### Target lattice parameter a of TiNb (R-3m): determination of the pressure

The pressure is sought at which TiNb (R-3m) has a lattice parameter a of 2.930 Å within 0.003 Å. Each run is a PBE calculation in VASP. Settings other than 0, 2.5, 5 and 10 GPa are not available.

The search begins at 0 GPa, giving 2.945 Å. With the value too high and given that pressure usually shortens the lattice parameters, the next run uses 2.5 GPa. It gives 2.928 Å. The target 2.930 Å is met within the tolerance, which ends the search after two runs. Exactly 2.930 Å lies at about 2.21 GPa, by interpolation between runs.